One at a time, 8 crystals of two elements are calculated with SevenNet-0+D3(BJ) in SevenNet until one has a volume per atom of 21.13 Å³, within 0.80 Å³. The mean atomic mass of each candidate is already known:

| candidate | structure | mean atomic mass (u) |
|---|---|---|
| BN | zinc blende | 12.4 |
| TiS3 | P2_1/m | 36.0 |
| SnS2 | Pa-3 | 60.9 |
| MgBr2 | CdI2 type | 61.4 |
| Mg3Sb2 | P-3m1 | 63.3 |
| BN | wurtzite | 12.4 |
| WS2 | R3m | 82.7 |
| CdCl2 | P4_2/nmc | 61.1 |

Among crystals of two elements, a higher mean atomic mass mostly goes with a larger volume per atom, according to earlier results. The search uses this.

1. Calculated first, BN (wurtzite) gives 5.88 Å³.
2. That is too low, so a crystal with a higher mean atomic mass comes next: SnS2, with 60.9 u. It gives 21.34 Å³.

That meets the target of 21.13 Å³, and the search stops after two runs.